## Which of the films with (11-20) faces has the wanted ionisation energy

We look for a crystal among 10 films with (11-20) faces with an ionisation energy of 6.169 eV. A deviation of up to 0.080 eV is accepted. Each candidate is calculated separately with VASP at the LDA level. All calculations start from structures relaxed with PBEsol.

Earlier calculations give the band gap of each candidate. The table below lists them.

<table>
<tr><th>candidate</th><th>crystal structure</th><th>film</th><th>band gap (eV)</th></tr>
<tr><td>Hg2SeS(11-20)</td><td>P3m1</td><td>4.3 Å</td><td>1.4</td></tr>
<tr><td>Mg2AsI(11-20)</td><td>P3m1</td><td>8.2 Å</td><td>1.1</td></tr>
<tr><td>SrAl2InSb(11-20)</td><td>P3m1</td><td>4.5 Å</td><td>0.5</td></tr>
<tr><td>CdSnTeSe(11-20)</td><td>R3m</td><td>6.4 Å</td><td>1.2</td></tr>
<tr><td>SiSnC2(11-20)</td><td>R3m</td><td>6.6 Å</td><td>0.4</td></tr>
<tr><td>Ge3TeSeS(11-20)</td><td>P3m1</td><td>7.9 Å</td><td>0.7</td></tr>
<tr><td>GaInN2(11-20)</td><td>–</td><td>8 Å, In at the surface</td><td>0.7</td></tr>
<tr><td>BaTlSiH(11-20)</td><td>P3m1</td><td>11.3 Å</td><td>0.3</td></tr>
<tr><td>GeSn4Te5(11-20)</td><td>R-3m</td><td>4.4 Å</td><td>0.5</td></tr>
<tr><td>MgSnO3(11-20)</td><td>R-3</td><td>5.3 Å</td><td>2.0</td></tr>
</table>

Earlier results for films with (11-20) faces show a trend. Those with a larger band gap mostly have a higher ionisation energy. We use this to guide the choice. First up is MgSnO3(11-20), with an ionisation energy of 7.169 eV. Since the value is too high, we look for a smaller band gap. CdSnTeSe(11-20) has 1.2 eV. It gives 5.062 eV. A straight line through the last two points hits the target near a band gap of 1.6 eV. The best remaining match is Hg2SeS(11-20), at 1.4 eV. Its result is 5.716 eV. Status: finished, no crystal found. From the results and the search rule, the wanted crystal would need a band gap from 1.4 eV to 2.0 eV. No remaining candidate has a band gap in that span. The closest value was the one for Hg2SeS(11-20), at 5.716 eV.